At what biaxial strain in the (001) plane does the mean nearest-neighbour distance of Ge5Sn (P2/m) reach 2.4913 Å, within 0.0010 Å? This is determined by calculations with GFN1-xTB in tblite. Calculations are possible at -1.2, 0, +1.2 and +2.4 % and at no other settings.

At 0 %, the first calculation yields 2.5004 Å.

As stretching a crystal usually moves its atoms apart, and the present result is too high, the setting -1.2 % lies on the appropriate side. Its run gives 2.4907 Å.

This value meets the tolerance, and no further runs are needed.